We look among 10 point defects in crystals that contain tungsten for a change in volume per atom of 0.575 %, within 0.100 %. The change in volume per atom is computed for a single candidate at a time, using PET-OMat-S+D3(BJ) in UPET. Earlier calculations supply one number per candidate: its distance to the site's neighbours. The table gives these numbers.

| candidate | crystal structure | defect | mean distance to neighbours (Å) |
|---|---|---|---|
| WMoTeS3 | P3m1 | In-doped, cell of 24 atoms | 2.5593 |
| W2Se3S | Cm | 25% Nb | 2.5528 |
| W4TeSe7 | P3m1 | Sb-doped, cell of 48 atoms | 2.7418 |
| WTeS | P-3m1 | As-doped, −2.25% biaxial strain in the (0001) plane, cell of 24 atoms | 2.5825 |
| HfWO5 | Cc | Ta-doped, cell of 28 atoms | 2.0050 |
| W5Te4Se2S4 | Cm | 20% Sb | 2.7776 |
| W2SeS3 | P3m1 | Ta-doped, cell of 24 atoms | 2.4925 |
| WMoTeSe3 | P3m1 | P-doped, cell of 24 atoms | 2.4484 |
| WMo3TeS7 | P3m1 | Sc-doped, cell of 36 atoms | 2.6635 |
| W4Se3S5 | P3m1 | N-doped, cell of 36 atoms | 2.0396 |

Among point defects in crystals that contain tungsten, a larger distance to the site's neighbours mostly goes with a larger change in volume per atom, according to earlier results. The search uses this to pick the next candidate.

We start with Ta-doped HfWO5. The result is 0.277 %.

That falls short. Next is N-doped W4Se3S5, whose distance to the site's neighbours is larger at 2.0396 Å. The calculation yields -0.826 %.

This goes the wrong way. N-doped W4Se3S5 did not follow the trend, which shows that the distance to the site's neighbours alone does not decide. We continue. To bring the value up, we need a larger distance to the site's neighbours. P-doped WMoTeSe3 has 2.4484 Å and gives -1.719 %.

Against expectation, P-doped WMoTeSe3 moved the value away from the target. The distance to the site's neighbours is only part of the story. We keep looking. To bring the value up, we need a larger distance to the site's neighbours. Sb-doped W4TeSe7 has 2.7418 Å and gives 0.612 %.

That does it. Sb-doped W4TeSe7 gives 0.612 %, within range of 0.575 %.